Search log for CrRh3 (Cu3Au type): which strain along [111] under uniaxial stress gives a mean nearest-neighbour distance of 2.638 Å, with a tolerance of 0.001 Å? Each point is a PBEsol calculation in VASP 6.6.1. We can run at 0, +1.2, +2.4 and +3.6 %, with nothing in between.

A first run is made at 0 % and gives 2.644 Å. With the starting run at the edge of the range and its value too high, all remaining candidates lie on one side. Result for +2.4 %: 2.633 Å.

Fitting a straight line to the last pair of runs points to about +1.3 %. At +1.2 %, the nearest setting on offer, the result is 2.638 Å. Close enough to 2.638 Å. Done after three runs.